Task: find the biaxial strain in the (010) plane at which Si5Pb (C2/m) has a volume per atom of 24.29 Å³, within 0.05 Å³. The runs use PET-OMat-S in UPET 0.3.1. We can run the calculation at 0, +1, +2 and +3 % only.

The calculation at 0 % comes first. It gives 23.33 Å³. The current value is too low. Physics tells us that stretching a crystal usually gives it more volume. This points to +2 %, which gives 23.98 Å³.

A straight line through the last two runs reaches the target at about +3.0 %. The nearest available setting is +3 %. It gives 24.31 Å³. That is close enough. The search took three runs.

All runs described above are listed here in order.

| strain (%) | volume per atom (Å³) |
|---|---|
| 0 | 23.33 |
| 2 | 23.98 |
| 3 | 24.31 |